ZrHfNbN3 (P3m1): mean nearest-neighbour distance controlled by strain along [0001] under uniaxial stress

A series of PBEsol calculations with Quantum ESPRESSO was used to identify the strain along [0001] under uniaxial stress at which the mean nearest-neighbour distance of ZrHfNbN3 (P3m1) comes to 2.2255 Å, within 0.0007 Å. Calculations are available only at the following settings: 0, +1.5, +3 and +4.5 %.

At 0 %, the calculation gives 2.2216 Å. It is known that stretching a crystal usually moves its atoms apart. As the value so far was too low, the search moved to +1.5 %, where the result was 2.2257 Å. With the target of 2.2255 Å reproduced within the tolerance, the search is complete.